I sought the pressure at which the minimum direct gap of TiWO5 (I4mm) comes to 0.637 eV with a tolerance of 0.004 eV, running LDA calculations in VASP 6.6.1 at several settings. The available data are limited to the settings 0, 1.5, 3 and 6 GPa.

I started the search at 0 GPa, where the value comes out as 0.625 eV. I began at one end of the range of settings, and the result there was too low. All remaining candidates lie on the opposite side, so the second run uses 1.5 GPa. It gives 0.646 eV. The search ends without a setting that satisfies the tolerance. I find the target of 0.637 eV enclosed by the results of the neighbouring settings 0 GPa and 1.5 GPa, yet both miss it by too much. The closest result is 0.646 eV, for 1.5 GPa. Interpolating linearly between the two, I estimate that the target would be reached at about 0.9 GPa.